At which share of Ga replaced by Al does the lattice parameter b of Ga3Sb3As4P2 (Cm) come to 4.016 Å within 0.001 Å? This was determined from a series of MACE-MPA-0 calculations performed with MACE 0.3.16. Runs are available at 0, 33.3, 66.7 and 100 % and at no other settings.

The initial setting of 66.7 % results in 4.010 Å. The value falls short of the target. To establish the direction of change, we ran a second calculation at 33.3 %, which yields 4.009 Å. The previous step increased the deviation from the target. The next setting, 100 %, lies on the opposite side and gives 4.016 Å. This lies within the tolerance, and the search ends here.

The runs discussed in this section are tabulated below in order of execution.

| share replaced (%) | b (Å) |
|---|---|
| 66.7 | 4.010 |
| 33.3 | 4.009 |
| 100 | 4.016 |